# Adjustment of strain along [100] under uniaxial stress to set the volume per atom of Zr2HfTiN4 (Pmm2)

The aim was to find the strain along [100] under uniaxial stress at which the volume per atom of Zr2HfTiN4 (Pmm2) reached 11.481 Å³, within 0.008 Å³. This was answered with PET-MAD-S 1.6 calculations in UPET. Only the settings -1.5, -0.75, 0, +0.75 and +1.5 % were available for the runs.

The first run, at 0 %, gave 11.442 Å³. With the value so far too low, the search moved to the side indicated by the physics, because stretching a crystal usually gives it more volume. The run at +1.5 % gave 11.522 Å³. From the last two runs, a linear estimate pointed to about +0.73 %. At +0.75 %, the nearest setting available, the result was 11.482 Å³. With this the target was reached within the tolerance. The search took three runs in total.